The question is which of 13 crystals that contain zirconium reaches a mean nearest-neighbour distance of 2.1255 Å, to within 0.0200 Å. Each candidate is calculated in turn using SevenNet-l3i5 in SevenNet. The following table gives the known mean atomic mass of each candidate.

| candidate | structure | mean atomic mass (u) |
|---|---|---|
| Ba4ZrHf2SnO12 | I4/mmm | 65 |
| ZrO2 | rutile | 41 |
| KLaZr2O6 | Fm-3m | 46 |
| Zr2GePbO6 | P4/mmm | 56 |
| ZrHfVRe3 | P6_3mc | 147 |
| ZrFeCo | Imma | 69 |
| Zr4AlN3 | P6_3/mmc | 54 |
| BaZrHfPbO6 | Pmmm | 71 |
| SrZr2SnO6 | P4/mmm | 48 |
| Zr2Pb3O7 | I4/mmm | 76 |
| Cs2ZrI3Br3 | R3m | 109 |
| BaSrZrPbO6 | F-43m | 62 |
| ZrTaC2 | P-6m2 | 74 |

Among crystals that contain zirconium, a higher mean atomic mass has mostly come with a larger mean nearest-neighbour distance in earlier results. The search used this to decide which candidate to try. The first calculation, for ZrFeCo, gives 2.5904 Å. This is too high, so a crystal with a lower mean atomic mass is next: KLaZr2O6, whose mean atomic mass is 46 u. It gives 2.2661 Å. The value lies above the target. The next candidate, ZrO2, has a lower mean atomic mass of 41 u and gives 2.1309 Å. This crystal is therefore the one the search was looking for.